# Determining the pressure that yields a target change in volume per atom in Cu2HgSiS4 (I-42m)

Calculations with HSE06 in VASP are used to find the pressure at which the change in volume per atom of Cu2HgSiS4 (I-42m) matches −6.60 %, with a tolerance of 0.30 %. Runs were possible at 2, 4, 6 and 8 GPa only, and the discussion below is confined to these settings.

A first run is made at 8 GPa, yielding −8.44 %. With the initial run placed at the end of the range and its result lying below the target, every remaining candidate setting lies on a single side. Of these, 6 GPa is taken next, and it gives −6.56 %.

The result agrees with the target of −6.60 % to within the tolerance, so no further runs are required. An interpolation between the runs places the exact value of −6.60 % at approximately 6.04 GPa.